Using LDA in CP2K 2026.2, we searched for the strain along [11-20] under uniaxial stress at which La (hcp) has a density of 6.458 g/cm³, within 0.007 g/cm³. Only -2.4, -1.2, 0, +1.2 and +2.4 % are available as settings for the runs.

Starting at 0 %, we obtain 6.534 g/cm³. The current result is too high. Because stretching a crystal usually lowers its density, the search moved to +2.4 %, which gave 6.461 g/cm³. This is within the tolerance, and the search ends.